### In7AsP6 (R3m): the biaxial strain in the (0001) plane required for a given mean nearest-neighbour distance

Calculations with PET-OMat-S in UPET 0.3.1 were used to find the biaxial strain in the (0001) plane at which In7AsP6 (R3m) has a mean nearest-neighbour distance of 2.5926 Å, within 0.0007 Å. Runs can only be carried out at the following settings: -0.8, 0, +0.8 and +1.6 %.

A first run was made at 0 % and gave 2.5854 Å.
Because the result so far was too low and stretching a crystal usually moves its atoms apart, +0.8 % was chosen next. It gave 2.5888 Å.
A straight line through the last two runs reaches the target at about +1.69 %. The nearest available setting, +1.6 %, was run next and gave 2.5922 Å.
The tolerance is met by this value, so the search was concluded.